Biaxial strain in the (001) plane and the band gap of Si4GeSn5 (Imm2)

The aim is to find the biaxial strain in the (001) plane at which the band gap of Si4GeSn5 (Imm2) reaches 0.30 eV, within 0.01 eV. Calculations with PW91 in GPAW 26.7.0 are used to answer this. The calculations start from structures previously relaxed with LDA. Because the runs were restricted to -3, -2, -1 and 0 %, intermediate settings are not considered here.

At 0 %, the initial calculation yields 0.43 eV. Because the opening run at the extreme end of the range already produced a value above the target, the search could move in one direction only. At -2 % the result was 0.30 eV. This lies within the tolerance, and the search ends.